The task is to find the strain along [111] under uniaxial stress at which Y2Ge2O7 (Fd-3m) has a density of 5.78 g/cm³. A result within 0.01 g/cm³ counts. We use PBE in VASP 6.6.1. Keep in mind that we cannot pick any setting we like. Runs exist for -1.2, 0, +1.2 and +2.4 % and nothing else.

Our starting point is 0 %. There the value is 5.75 g/cm³. We are too low at the moment. Recall that stretching a crystal usually lowers its density. This points us to −1.2 %, which gives 5.78 g/cm³. The result lies within the tolerance. The search is over after two runs.